To identify which of 10 crystals of space group Cmcm that contain silicon has a density of states near the Fermi level of 0.26 states/eV per atom within 0.01 states/eV per atom, we compute the density of states near the Fermi level of individual candidates sequentially with PBEsol in VASP 6.6.1.

The following table gives the volume per atom of the candidates, taken from previous calculations.

| candidate | volume per atom (Å³) |
|---|---|
| ScSi2 | 16.23 |
| Ni3SiGe | 12.17 |
| TaSi2 | 14.75 |
| ScSi | 17.66 |
| TiSi | 14.51 |
| ScRe2SiC | 14.76 |
| HfTiSi | 16.72 |
| LaRe2SiC | 16.16 |
| TiSi2 | 13.91 |
| NbSi | 15.11 |

The choice of the next candidate is informed by earlier results for crystals of space group Cmcm that contain silicon, in which the density of states near the Fermi level tends to be higher where the volume per atom is larger.

We begin with LaRe2SiC, for which the density of states near the Fermi level comes out as 0.48 states/eV per atom.

With the result too high, TaSi2 is selected for its smaller volume per atom (14.75 Å³). Its calculated value is 0.42 states/eV per atom.

The result being too high, the search proceeds to TiSi, whose volume per atom of 14.51 Å³ is smaller. It returns 0.38 states/eV per atom.

The value lies above the target. The next candidate, TiSi2, has a smaller volume per atom of 13.91 Å³ and gives 0.26 states/eV per atom.

Its result meets the target of 0.26 states/eV per atom, so this is the crystal that was looked for.